Target isotopically pure lattice thermal conductivity at 300 K for ZnTe (wurtzite): a search over the strain along [0001] under uniaxial stress

I looked for the strain along [0001] under uniaxial stress at which the isotopically pure lattice thermal conductivity at 300 K of ZnTe (wurtzite) reaches 18.94 W/(m K), within 0.09 W/(m K), by calculating it with PBEsol in GPAW 26.7.0. Only 0, +0.8, +1.6 and +2.4 % can be used as settings.

Starting at +0.8 %, I obtain 18.64 W/(m K). Because the result is too low and a single point gives no direction, the next run was at +2.4 %. It yields 17.13 W/(m K). The last step went in the wrong direction, so I moved to the other side, to 0 %. It gives 18.94 W/(m K). The value is within the tolerance, so the search was complete after three runs.